# The effective hole mass we want: a search through crystals of three elements

The question is which of 11 crystals of three elements has an effective hole mass of 0.489 mₑ, within 0.060 mₑ. I calculate the effective hole mass with PBEsol in FLEUR, one candidate at a time. The geometries are those relaxed with PBE, a separate step with another method. Earlier calculations give the band gap for each candidate, listed below.

| candidate | structure | band gap (eV) |
|---|---|---|
| LiBiO2 | R-3m | 1.1 |
| Zn3CdF8 | Pm-3m | 2.9 |
| ScBN2 | P3m1 | 2.0 |
| Zn4CdS5 | I-4m2 | 1.6 |
| Li4Br3Cl | Pm-3m | 5.0 |
| YTaO4 | P-4m2 | 2.4 |
| NaAgTe | P4/nmm | 0.3 |
| NaInTe2 | I4/mcm | 0.6 |
| Sc4In3N7 | C2/m | 1.4 |
| MgSiO3 | R3c | 5.0 |
| Mn2BiI | P-6m2 | 0.4 |

The choice follows a trend from earlier results for crystals of three elements: a larger band gap mostly comes with a larger effective hole mass. The first candidate is Mn2BiI, with an effective hole mass of 0.354 mₑ. The result falls short, so a crystal with a larger band gap comes next. For NaInTe2 (0.6 eV) I get 0.491 mₑ. This meets the target 0.489 mₑ within the tolerance, and the search ends with this crystal.